# Which of the point defects in crystals that contain platinum has the maximum gap near the Fermi level we want

Which of these 11 point defects in crystals that contain platinum has a maximum gap near the Fermi level of 0.512 eV, give or take 0.030 eV? We go through them one by one, computing the maximum gap near the Fermi level with PBE in GPAW. From earlier calculations we already know the distance to the site's neighbours of each candidate, which is listed here:

```
candidate   crystal structure                                                               defect  mean distance to neighbours (Å)
TiPtSi           half-Heusler                                           Au-doped, cell of 24 atoms                            2.606
CdPtF6                    R-3                                           In-doped, cell of 32 atoms                            2.098
BaPt2S3              P4_12_12                                            Y-doped, cell of 24 atoms                            3.366
TiPtGe           half-Heusler                                           Ni-doped, cell of 24 atoms                            2.499
K2PtCl4                P4/mmm                                            S-doped, cell of 28 atoms                            2.223
Cs4PdPtC4               P-3m1                                           Ag-doped, cell of 40 atoms                            2.030
K2PtBr4                P4/mmm                      25% Se, +2.4% biaxial strain in the (001) plane                            2.358
Ti2Pt2SiGe                R3m  V-doped, −0.8% biaxial strain in the (0001) plane, cell of 24 atoms                            2.798
Pt4SeS7                     –                                    Br-doped, sheet, cell of 36 atoms                            2.715
PtTe2                       –                                                        25% In, sheet                            2.945
KPt2Se3                  R-3m                                           Ir-doped, cell of 24 atoms                            2.527
```

We lean on earlier results for point defects in crystals that contain platinum here, which show that those with a larger distance to the site's neighbours mostly have a smaller maximum gap near the Fermi level. We start with Au-doped TiPtSi, and its maximum gap near the Fermi level comes out as 0.897 eV. The result is too high, so a crystal with a larger distance to the site's neighbours comes next: PtTe2 with 25% In, with a distance to the site's neighbours of 2.945 Å. It gives 0.509 eV. This is the one we wanted, and the search ends after two runs.